This search looks for the biaxial strain in the (0001) plane at which the strain normal to the plane of BN (P6_3/mmc) comes to 0.05 %, to within 0.01 %. LDA calculations, run in VASP. Only -1, -0.5, +0.5 and +1 % are open for calculation.

Run 1: -0.5 %, result -0.06 %. The value falls short of the target. A probe at -1 % returns -0.12 %. Drawing a line through the last two results gives about +0.42 %. At +0.5 % the result is 0.05 %. This result is close enough to 0.05 %, and the search ends.